For Mn3Fe3Sn2 (P-6m2), the biaxial strain in the (0001) plane giving a maximum atomic spin moment of 2.085 μB within 0.004 μB is located with AM05 calculations in VASP 6.6.1. Relaxation of the crystal structures had been carried out with PBE in advance. The settings available for runs are limited to -3, -1.5, 0 and +1.5 %.

The first run, at +1.5 %, gives 2.096 μB.

A result above the target was obtained at the very first setting, which lay at one end of the range. Only one direction was therefore left open, and 0 % was run next, giving 2.077 μB. No setting meets the target. The target of 2.085 μB lies between the results for the neighbouring settings 0 % and +1.5 %, but neither result is within the tolerance. The closest is 0 %, with 2.077 μB. A straight-line interpolation between the two reaches the target at about +0.6 %.